The question is which of 14 crystals that contain germanium reaches a density of 7.05 g/cm³, within 0.20 g/cm³. Each candidate is calculated in turn, with PBE in VASP 6.6.1. Each candidate's mean atomic mass is already available:

| candidate | structure | mean atomic mass (u) |
|---|---|---|
| Ge2Te3O | P6/mmm | 90.68 |
| GeI | rock salt | 99.77 |
| Re2GeSe3 | P4mm | 113.66 |
| RuSiGe3 | P4mm | 69.41 |
| Zr3GeTe4 | P-3m1 | 107.09 |
| Ge2Sb2S | Cmmm | 84.17 |
| Si5Ge | Pmmm | 35.51 |
| Si5Ge | P6_3mc | 35.51 |
| LuGe3O | P4mm | 81.77 |
| Fe3CoGe4 | C2/m | 64.62 |
| Ge2Sb2Se | P4/mbm | 93.55 |
| HfTi2Ge3 | Immm | 82.02 |
| GeSe5 | P-6m2 | 77.91 |
| Si2GeP3 | P4/mmm | 36.95 |

For crystals that contain germanium, earlier results link mean atomic mass and density. A higher mean atomic mass mostly comes with a higher density. The choice below follows this.

Ge2Te3O is calculated first. The density is 4.04 g/cm³. The last result is too low, so the search moves to a higher mean atomic mass. Re2GeSe3 (113.66 u) gives 9.56 g/cm³. A straight line through the last two results puts the target at a mean atomic mass of about 103.21 u. Closest among those left is GeI (99.77 u), which gives 5.28 g/cm³. A linear estimate places the target near a mean atomic mass of 105.51 u. The next candidate is Zr3GeTe4 (107.09 u), the closest of those remaining, with a result of 7.10 g/cm³. This crystal is the one sought. The search ends.